The question is which biaxial strain in the (0001) plane gives TaW2N3 (P-6m2) a density of 15.133 g/cm³, within 0.040 g/cm³. Runs at several settings with PBE in GPAW answer it. For reference, the available settings are -2, -1, 0, +1 and +2 %, and no others.

The search starts at -2 %, with a result of 15.978 g/cm³. A value that is too high calls for a change of setting, and stretching a crystal usually lowers its density. The next choice is 0 %, with a result of 15.542 g/cm³. A linear estimate from the last two runs puts the target near +1.9 %. The closest setting that can be used is +2 %, and it gives 15.140 g/cm³. With this, the target of 15.133 g/cm³ is reached within the tolerance, and no further runs are needed.

Each run mentioned above is listed here, from first to last.

| strain (%) | density (g/cm³) |
|---|---|
| -2 | 15.978 |
| 0 | 15.542 |
| 2 | 15.140 |